The goal is to find, among 9 crystals of the WC type that contain silver, a crystal whose Fermi velocity is 10.86 ×10⁵ m/s to within 0.20 ×10⁵ m/s. The Fermi velocity was computed with r2SCAN in the unnamed plane-wave code, candidate by candidate. From earlier calculations we already know the volume per atom of every candidate:

```
candidate,volume per atom (Å³)
AlAg,16.40
AgIr,15.57
AgPt,16.07
AgSb,23.11
CuAg,14.58
GaAg,16.99
InAg,20.61
LiAg,16.26
AgPd,15.98
```

Among crystals of the WC type that contain silver, the earlier data show volume per atom and Fermi velocity mostly rising together: a larger volume per atom usually means a higher Fermi velocity. The choice of candidates follows that.

The first candidate is AgPt, and its Fermi velocity comes out at 9.20 ×10⁵ m/s. Too low means going to a larger volume per atom. For GaAg (volume per atom 16.99 Å³) the result is 12.17 ×10⁵ m/s. The linear estimate from the last two results is a volume per atom of about 16.58 Å³. AlAg comes closest among those left, with 16.40 Å³, and gives 10.76 ×10⁵ m/s. This one meets the target of 10.86 ×10⁵ m/s, so the search ends here after three runs.